This search targets a minimum direct gap of 2.84 eV (within 0.10 eV) among 10 crystals that contain aluminium. I calculate candidates one by one with HSE06 in VASP. For the crystal structures, I relied on a prior relaxation performed with r2SCAN. The mean atomic mass is already known for every candidate and is listed below.

```
candidate   structure  mean atomic mass (u)
Al5GaP6          P3m1                  32.5
Al2GaSb3         P3m1                  81.5
Sc2AlIn2N5       R-3m                  41.7
Sr2NbAlO6      P4/mmm                  39.1
Al2GaP3          Imm2                  36.1
Al6SbAs3P2       P3m1                  47.5
GaAlP2           P3m1                  39.7
Al3As2P         I-4m2                  43.6
Al2S3          I4_1md                  30.0
AlCuO2       P6_3/mmc                  30.6
```

For crystals that contain aluminium, earlier results indicate that the minimum direct gap is mostly smaller where the mean atomic mass is higher. This guides my choice.

1. The first candidate is Sc2AlIn2N5, for which I obtain 3.02 eV.
2. Since the value is too high, the next candidate should have a higher mean atomic mass. I take Al6SbAs3P2 (47.5 u), which yields 1.19 eV.
3. Following a straight line through the last two results, the target should lie near a mean atomic mass of 42.3 u. The closest remaining candidate, Al3As2P at 43.6 u, gives 2.54 eV.

For a target of 2.84 eV, the results so far narrow the expected mean atomic mass to the interval from 41.7 u to 43.6 u. None of the untried candidates lies within this interval, and the search therefore ends without a hit. The best result, obtained for Sc2AlIn2N5, was 3.02 eV.